The biaxial strain in the (0001) plane is varied until the density of ZnBeTeSe (P3m1), calculated with optB86b-vdW+U in VASP, lies within 0.01 g/cm³ of 5.24 g/cm³. Calculations are available only at -1.5, -1, -0.5 and 0 %.

The search starts at 0 %, which gives 5.16 g/cm³. So far the result is too low, and stretching a crystal usually lowers its density. The search therefore continues with -0.5 %, giving 5.20 g/cm³. A straight line through the last two runs reaches the target at about -1.00 %. The nearest available setting, -1 %, gives 5.24 g/cm³. The result is within the tolerance, and no further run is needed.